Locating a chosen effective hole mass within crystals of space group I-4 that contain sulfur

Which of 8 crystals of space group I-4 that contain sulfur has an effective hole mass of 0.54 mₑ, within 0.01 mₑ? To answer this, I calculated the effective hole mass of one candidate after another with PBEsol in VASP 6.6.1. From earlier calculations, I have the following values of minimum direct gap for the candidates.

```json
[
  {"candidate": "Li2AlInS4", "minimum direct gap (eV)": 2.890},
  {"candidate": "MgZn4S5", "minimum direct gap (eV)": 2.317},
  {"candidate": "AlGaAg2S4", "minimum direct gap (eV)": 1.393},
  {"candidate": "AlGaCu2S4", "minimum direct gap (eV)": 1.261},
  {"candidate": "InCdSbS4", "minimum direct gap (eV)": 1.427},
  {"candidate": "MgAg2SnS4", "minimum direct gap (eV)": 0.692},
  {"candidate": "AlGaAu2S4", "minimum direct gap (eV)": 0.317},
  {"candidate": "SiSnS4", "minimum direct gap (eV)": 2.218}
]
```

For crystals of space group I-4 that contain sulfur, earlier calculations show that the effective hole mass mostly rises with the minimum direct gap: a larger minimum direct gap usually comes with a larger effective hole mass. This guided my choice.

1. Starting with SiSnS4, I obtain 0.77 mₑ.
2. Because this is too high, I picked AlGaCu2S4 next, with a smaller minimum direct gap (1.261 eV). The calculation yields 0.49 mₑ.
3. Drawing a straight line through the two most recent results gives a minimum direct gap of roughly 1.432 eV. I therefore calculated InCdSbS4 (1.427 eV), the nearest candidate left, and obtained 0.65 mₑ.
4. A linear estimate from the last two points gives a minimum direct gap of about 1.313 eV, so I chose AlGaAg2S4, whose minimum direct gap of 1.393 eV is the nearest among the remaining candidates. This gives 0.52 mₑ.

I stopped the search at this point. The results and the search rule put the wanted minimum direct gap between 1.393 eV and 1.427 eV, but no untried candidate lies in this interval. Of the crystals I computed, AlGaAg2S4 came closest, at 0.52 mₑ.